### Search over biaxial strain in the (100) plane for a target volume per atom of TiRuO4 (P-42_1m)

For TiRuO4 (P-42_1m), the question was at which biaxial strain in the (100) plane its volume per atom would equal 10.44 Å³, within 0.01 Å³. It was answered with r2SCAN calculations run in VASP. Runs were possible only at -1, -0.5, 0, +0.5 and +1 %.

The first run, at 0 %, gave 10.48 Å³. At this point the result was too high. It is known that stretching a crystal usually gives it more volume, so the search moved to -0.5 %. This gave 10.44 Å³. That value was close enough to 10.44 Å³, and the search stopped there, having taken two runs.